We ask which of 11 crystals of space group R3c has a minimum optical phonon frequency of 59.0 cm⁻¹, within 4.0 cm⁻¹. The minimum optical phonon frequency is calculated with MACE-MPA-0 in MACE, one candidate at a time. For each candidate, the table below lists the bulk modulus obtained in earlier calculations.

```
candidate,bulk modulus (GPa)
AlInS3,80.7
AlInSe3,61.4
MgTiO3,155.1
Ag3AsO3,51.0
RuBiO3,123.4
AlInO3,167.2
GdGaO3,121.0
HfCoO3,164.2
CuSnO3,167.2
YGaO3,121.7
AlInC3N6,101.9
```

The choice of candidates is guided by earlier results for crystals of space group R3c, in which a higher bulk modulus usually came with a higher minimum optical phonon frequency.

1. For AlInO3, the first candidate, the calculated minimum optical phonon frequency is 139.5 cm⁻¹.
2. As the value is too high, the next candidate should have a lower bulk modulus. For AlInS3, with 80.7 GPa, the calculation gives 79.7 cm⁻¹.
3. Being above the target, this result leads us to AlInSe3, which has a lower bulk modulus of 61.4 GPa. The calculation returns 54.2 cm⁻¹.

Taken together, the results so far and the rule that guided the search place the wanted crystal at a bulk modulus between 61.4 GPa and 80.7 GPa. None of the untried candidates falls in that range, so the search ends here without a match. The closest result came from AlInSe3, with 54.2 cm⁻¹.